### Finding the thickness of a hydrogen-capped film with (001) faces that gives Ge (diamond) a target band gap

Which thickness of a hydrogen-capped film with (001) faces brings the band gap of Ge (diamond) to 0.595 eV within 0.080 eV? PBEsol runs in Quantum ESPRESSO decide it. Runs are possible only at 4.3, 10, 15.6 and 21.3 Å.

Run 1, at 21.3 Å, gives 0.431 eV.

With the first run at an end of the range and its value too low, only one direction is left. Running 15.6 Å gives 0.642 eV.

That meets the target of 0.595 eV within tolerance after two runs. Search complete.